We want to know at which biaxial strain in the plane normal to [001] the band gap of Si (diamond) comes to 0.66 eV, allowing a deviation of 0.01 eV. Calculations with r2SCAN in the unnamed code give the answer. The set of allowed settings is limited to -1.74, -1.51, -1.04 and 0 %.

As a starting point, we take 0 %. The result is 0.78 eV. The first run was made at an extreme setting, and the result was above the target. This leaves settings on one side only. We therefore try -1.04 % next and obtain 0.65 eV. With this result close enough to 0.66 eV, the search ends after two runs. Between the runs, an interpolation gives about -0.960 % as the point where the value equals 0.66 eV exactly.